**Screening crystals of space group I4/mcm for a target formation energy**

We search 9 crystals of space group I4/mcm for a formation energy of -1.2537 eV/atom, allowing a deviation of 0.0900 eV/atom. The calculations, one candidate at a time, use AM05 in SIESTA. Earlier calculations already give the volume per atom for each candidate, as listed in the following table.

| candidate | volume per atom (Å³) |
|---|---|
| AuPb2 | 25.67 |
| Li2Au | 17.46 |
| Cd2Au | 20.32 |
| SrSnO3 | 13.53 |
| SnPbO3 | 13.81 |
| KInTe2 | 34.94 |
| CaSnO3 | 12.83 |
| LaAlO3 | 10.87 |
| ZnSnO3 | 11.95 |

The choice of candidates is guided by earlier results for crystals of space group I4/mcm, in which a larger volume per atom mostly comes with a higher formation energy.

1. We start with KInTe2, whose formation energy comes out as -0.7353 eV/atom.
2. Too high. A crystal with a smaller volume per atom should bring us closer, so we try AuPb2 with 25.67 Å³, which gives -0.0617 eV/atom.
3. Contrary to the rule of thumb, AuPb2 takes us further from the target. Clearly the volume per atom does not decide everything, and the search goes on. Since we are above the target, the next candidate should have a smaller volume per atom. We choose Cd2Au, whose volume per atom is 20.32 Å³, and get -0.0999 eV/atom.
4. Since we are above the target, the next candidate should have a smaller volume per atom. We choose ZnSnO3, whose volume per atom is 11.95 Å³, and get -1.2404 eV/atom.

With this result the search is over, because this crystal is the one being sought.